Suppose we need an elastic constant C11 of 80.93 GPa, within 2.00 GPa, and have 10 crystals of three elements to choose from. Using CHGNet 0.3.0+D3(BJ) in the chgnet package, we calculate the elastic constant C11 of one candidate after another. Each candidate's volume per atom is known from earlier calculations and is shown below.

\begin{tabular}{lr}
\hline
candidate & volume per atom (Å³) \\
\hline
Zn2SeS (R3m) & 21.1 \\
Hg2SeS (R3m) & 27.5 \\
Cd2SeS (R3m) & 26.9 \\
Bi2Te2Se (R-3m) & 31.7 \\
BiIO (P4/nmm) & 24.6 \\
Mg2SeS (R3m) & 24.0 \\
BiClO (P4/nmm) & 18.4 \\
BiBrO (P4/nmm) & 20.7 \\
Al2SeS (P-3m1) & 21.8 \\
Bi2Te2S (R-3m) & 30.4 \\
\hline
\end{tabular}

We can use a trend from earlier results: in crystals of three elements, a larger volume per atom usually comes with a lower elastic constant C11.

First comes Hg2SeS: 68.45 GPa. Since the value is too low, the next candidate has a smaller volume per atom: Mg2SeS with 24.0 Å³, giving 48.61 GPa. Mg2SeS does not follow the rule of thumb, since its result is further from the target. So volume per atom is only a rough guide, and the search continues. Since the value is too low, the next candidate has a smaller volume per atom: BiClO with 18.4 Å³, giving 94.33 GPa. A straight line through the last two results puts the target at a volume per atom of about 20.0 Å³. Of the crystals left, BiBrO (20.7 Å³) comes nearest, and it gives 81.54 GPa. So this is the crystal we wanted, found after four runs.